The question is at which share of Co replaced by Ni the lattice parameter c of CoPd (R-3m) reaches 12.8809 Å, within 0.0020 Å. I answered it with EAM calculations in LAMMPS. Runs are limited to 0, 25, 50, 75 and 100 %, and no other settings are available.

Starting at 25 %, the result is 12.8693 Å. That falls short of the target. To find the direction, the second run is at 50 %, giving 12.8583 Å.

Since the step went the wrong way, I tried 0 % on the other side instead, which gives 12.8801 Å. That's within the tolerance, so the search is done.